The density of NiPd (R-3m) as a function of biaxial strain in the (0001) plane

We look for the biaxial strain in the (0001) plane at which the density of NiPd (R-3m) reaches 11.35 g/cm³, within 0.03 g/cm³, using LDA in VASP 6.6.1. Runs can only be done at -2, -1, 0, +1 and +2 %.

At −1 %, the first result is 11.23 g/cm³. So far the result is too low. Given that stretching a crystal usually lowers its density, −2 % is the natural next step, and it gives 11.37 g/cm³.

Since this falls within the tolerance, no further run is needed. Between the runs, an interpolation puts exactly 11.35 g/cm³ at about −1.86 %.